Using PBE in VASP 6.6.1, we search for the strain along [1-100] under uniaxial stress at which the uniaxial stress of TiNiO3 (R-3) equals 5.197 GPa within 0.500 GPa. The available settings are limited to -2.4, -1.2, +1.2 and +2.4 %.

Run 1 at +1.2 % gives 2.556 GPa. So far the result is too low, and more stretching needs more tensile stress. The search therefore moves to +2.4 %, giving 5.044 GPa. The result meets the target of 5.197 GPa within tolerance, and the search is complete.